We are given 13 crystals of space group R-3m and wish to find one whose maximum zone-centre phonon frequency without LO shift lies within 20.0 cm⁻¹ of 194.3 cm⁻¹. The maximum zone-centre phonon frequency without LO shift is computed for a single candidate at a time, with MACE-MPA-0 in MACE.

The following table lists the bulk modulus of the candidates, as found in earlier calculations.

| candidate | bulk modulus (GPa) |
|---|---|
| Zr3CrN4 | 226.6 |
| LaCdPO | 93.6 |
| Zn2TeSe | 58.6 |
| Mg2ZnAu3 | 87.0 |
| Ga2Fe3Mo3 | 190.1 |
| Hf5B4N | 179.6 |
| Al2CoB6 | 227.3 |
| Zr2V3Ni | 124.9 |
| InFe2Co4Sb | 180.6 |
| Ni4CuPdSn2 | 153.1 |
| ZrCr4N5 | 187.7 |
| Y2ScAlN4 | 185.8 |
| Zr5C2N3 | 258.1 |

Among crystals of space group R-3m, a higher bulk modulus has mostly gone with a higher maximum zone-centre phonon frequency without LO shift in earlier results, and this guides which candidate to try.

The first candidate is Zr3CrN4, whose maximum zone-centre phonon frequency without LO shift comes out at 468.3 cm⁻¹. Since the value is too high, we choose Zr2V3Ni, with a lower bulk modulus of 124.9 GPa, and obtain 190.2 cm⁻¹. This is the crystal we were looking for, so the search ends here.